The target was an effective electron mass of 1.23 mₑ, with a tolerance of 0.04 mₑ, and the candidates were 11 crystals of three elements. Each run used r2SCAN in VASP 6.6.1 and covered a single candidate. Before these calculations, the crystal structures had been relaxed with PBEsol. From earlier calculations, the minimum direct gap was available for all candidates, as shown here.

\begin{tabular}{lrr}
\hline
candidate & structure & minimum direct gap (eV) \\
\hline
Mg8SeS7 & P3m1 & 3.4 \\
ZrTi3O8 & C222 & 2.7 \\
Zr3Si3N8 & P-6 & 2.5 \\
ScBiO3 & R3c & 3.6 \\
YGa2N3 & Cm & 1.7 \\
ScAlO3 & R32 & 5.1 \\
GeC2O6 & C222 & 5.0 \\
In3SbP2 & Imm2 & 0.4 \\
MgSiAs2 & Pna2\_1 & 2.0 \\
LaScO3 & P2/m & 3.5 \\
Y3Te3N & P-62m & 0.7 \\
\hline
\end{tabular}

Among crystals of three elements, earlier results showed that the effective electron mass was mostly larger where the minimum direct gap was larger. The search followed this trend.

A first run was made for In3SbP2, giving 0.05 mₑ.

The last value fell short of the target, so LaScO3, with its larger minimum direct gap of 3.5 eV, was calculated next, giving 1.23 mₑ.

The value was close enough to 1.23 mₑ, and the search stopped with this crystal.